The aim is to find the pressure at which YNbO4 (I-4m2) attains a volume per atom of 14.265 Å³, to within 0.050 Å³. Calculations with PET-MAD-S 1.6+D3(BJ) in UPET 0.3.1 provide the answer. We restrict the runs to 0, 4, 8 and 12 GPa, and no intermediate settings are computed.

At 0 GPa, the first calculation yields 14.604 Å³. The search now has a value that is too high. Because pressure lowers the volume per atom, it turns to 4 GPa, and this run produces 14.266 Å³. This is within the tolerance of the target value, so the search ends.